Task: pick out, from 11 crystals of space group R32, one with a formation energy of -2.884 eV/atom (within 0.100 eV/atom). The formation energy comes from PBEsol runs in VASP, one crystal per run.

From earlier calculations we have the mean nearest-neighbour distance of all candidates. The table lists them.

| candidate | mean nearest-neighbour distance (Å) |
|---|---|
| SrTiIn2O6 | 2.00 |
| Cr6Ge5P | 2.36 |
| Ta2NbN3 | 2.21 |
| MgHfO3 | 2.04 |
| Y2Mg | 3.37 |
| Mg3S2 | 2.54 |
| CdSnO3 | 2.11 |
| ZnGeO3 | 1.93 |
| Ti3W3Sb2 | 2.61 |
| HfCdO3 | 2.10 |
| KBe2BO3F2 | 1.60 |

In crystals of space group R32, mean nearest-neighbour distance and formation energy mostly move together. Those with a larger mean nearest-neighbour distance tend to have a higher formation energy. We choose with this in mind.

Ti3W3Sb2 comes first. Its formation energy is -0.177 eV/atom.

Too high. The next candidate should have a smaller mean nearest-neighbour distance. We take KBe2BO3F2 (1.60 Å), which gives -2.883 eV/atom.

This crystal meets the target of -2.884 eV/atom. The search is complete.